## Lattice parameter a of InBi (P4/nmm) as a function of share of Bi replaced by Sb

For InBi (P4/nmm), the share of Bi replaced by Sb is varied until the lattice parameter a is within 0.0040 Å of 4.8620 Å. All runs use PBEsol in the unnamed code. The data set contains runs at 0, 25, 50, 75 and 100 % and at no other settings.

At 75 %, the first calculation yields 4.8194 Å. The value is below the target, and the direction of change is not yet known. A second run at 25 % gives 4.8614 Å. This is within the tolerance, and the search ends.